Let us ask at what thickness of a film with (110) faces the minimum direct gap of CdGeAs2 (I-42d) equals 0.993 eV, allowing a tolerance of 0.010 eV. The answer comes from calculations with r2SCAN, made in the unnamed code. We are restricted to the settings 4.2, 8.4, 12.6 and 16.8 Å, since these are the only ones for which calculations can be run.

Starting at 8.4 Å, we find 1.025 eV. That lies above the target, but from one point we cannot yet tell the direction. A second run at 4.2 Å gives 1.176 eV.

The last step went the wrong way, so the next run is made on the other side, at 12.6 Å. It gives 0.996 eV. This lies within the tolerance of the target, so the search ends after three runs.